Setting the share of Se replaced by S to match a wanted band gap for ZrHfSe4 (single layer)

Goal of this workflow: a band gap of 0.664 eV (within 0.020 eV) for ZrHfSe4 (single layer), reached by adjusting the share of Se replaced by S. Each run is a PBEsol calculation in VASP 6.6.1. Calculations are possible at 0, 37.5, 62.5, 75 and 100 %, and at no other settings.

At 62.5 %, the first calculation comes out at 0.615 eV. We are below the target, but one run does not give us a slope. At 0 %, the next run gives 0.335 eV. Going by a straight line through the two latest results, the target should be at roughly 73 %. So we take 75 %, the nearest available, and obtain 0.711 eV. No available setting meets the target. Neighbouring settings 62.5 % and 75 % bracket 0.664 eV, yet both results fall outside the tolerance. Of the two, 75 % comes closest at 0.711 eV, and linear interpolation puts the target near 69 %.